Searching over the biaxial strain in the (001) plane for a wanted density in Zr3GeO8 (I-42m)

The question is at what biaxial strain in the (001) plane the density of Zr3GeO8 (I-42m) equals 5.848 g/cm³, give or take 0.010 g/cm³. Each run is a rigid-ion Morse calculation in LAMMPS 22 Jul 2025. The choice is limited to -1.6, -0.8, 0, +0.8 and +1.6 %. Settings in between can't be run.

A first run at 0 % comes out at 5.925 g/cm³.

We are too high at the moment. Since stretching a crystal usually lowers its density, +0.8 % is the sensible next step. It comes out at 5.851 g/cm³. That is within the tolerance, so the search stops here.